We look for the pressure at which GeO2 (rutile) has a change in volume per atom of -2.0 %, within 0.2 %. All runs use TPSS in VASP 6.6.1. Runs are possible only at 3, 6, 9 and 12 GPa.

At 6 GPa, the first run gives -2.5 %.
The value is too low, but a single run cannot tell which way to move. At 9 GPa we get -3.6 %.
That step increased the distance to the target. The next run, at 3 GPa on the other side, gives -1.3 %.
The target of -2.0 % lies between the results for 3 GPa and 6 GPa, which are neighbouring settings, but neither result is within tolerance. The closest is 6 GPa, with -2.5 %. A straight line between the two results reaches the target at about 4.8 GPa.